## The volume per atom of Sr2ZrSnO6 (I4/m) and the biaxial strain in the (110) plane needed to reach a given value

The question for Sr2ZrSnO6 (I4/m) is this: at which biaxial strain in the (110) plane does its volume per atom come to 13.25 Å³, within 0.04 Å³? Calculations with PBEsol in GPAW will tell us. The calculations, however, can be carried out only at -2, -1, 0, +1 and +2 %, so any answer has to come from among these settings.

We begin at 0 %, where the calculation yields 13.43 Å³.

To correct a value that is too high, we use the fact that stretching a crystal usually gives it more volume. It points to -1 % as the next setting, for which we find 13.26 Å³. That falls within the tolerance, so no further runs are needed, and the search is complete after two runs.